Finding the biaxial strain in the (001) plane that gives Ba2LaTaO6 (C2/m) the wanted volume per atom

This part looks for the biaxial strain in the (001) plane that gives Ba2LaTaO6 (C2/m) a volume per atom of 15.66 Å³, within 0.03 Å³. All runs use PBEsol in VASP 6.6.1. The workflow supports runs at -2, -1, 0, +1 and +2 % and at no other settings.

We start at 0 %, which gives 15.99 Å³. So far the result is too high. We know that stretching a crystal usually gives it more volume, and that points the search toward -2 %. The run with -2 % gave 15.67 Å³. With that, the result is within the tolerance and the search is done.